Goal: among 10 crystals of four elements, a crystal with a formation energy of -0.353 eV/atom (within 0.070 eV/atom). Each candidate was run singly with LDA in Quantum ESPRESSO. Listed below is the mean atomic mass of each candidate, known in advance.

| candidate | structure | mean atomic mass (u) |
|---|---|---|
| Al5SbAs3P | R3m | 51.2 |
| TaNi3CuW | R3m | 100.7 |
| Mn2MoSnO7 | Cm | 39.7 |
| Zr2HfNbN4 | P-6m2 | 63.7 |
| Hf2TiNb3N6 | P3m1 | 64.0 |
| Y3Al2In3N8 | Cm | 48.6 |
| ZrRu2MoN2 | P4mm | 69.6 |
| GaInAsP | R3m | 72.6 |
| Ti2Ta2P3N | I4/mmm | 70.6 |
| CrWMo2N4 | P-3m1 | 60.5 |

The next candidate was chosen using earlier results for crystals of four elements, in which a higher mean atomic mass mostly came with a higher formation energy.

1. The search began with TaNi3CuW. Result: -0.062 eV/atom.
2. Result too high. Moved to a lower mean atomic mass with GaInAsP (72.6 u): -0.227 eV/atom.
3. Linear estimate from the last two results: target at a mean atomic mass of about 51.1 u. Closest remaining candidate was Al5SbAs3P (51.2 u). Result: -0.397 eV/atom.

Its result lay within the tolerance, so this was the crystal looked for. The search ended after three runs.